The question is at which biaxial strain in the (001) plane the density of HfNbO4 (Pmmn) reaches 8.73 g/cm³, within 0.01 g/cm³. I answer it with PET-OMAD-S calculations in UPET 0.3.1. Keep in mind that the setup allows 0, +0.5, +1 and +1.5 % and nothing else.

I start at 0 % and get 8.80 g/cm³. At this point the result is too high, and stretching a crystal usually lowers its density. That points to +0.5 %, and the run there gives 8.73 g/cm³. That result is close enough to 8.73 g/cm³, and the search ends after two runs.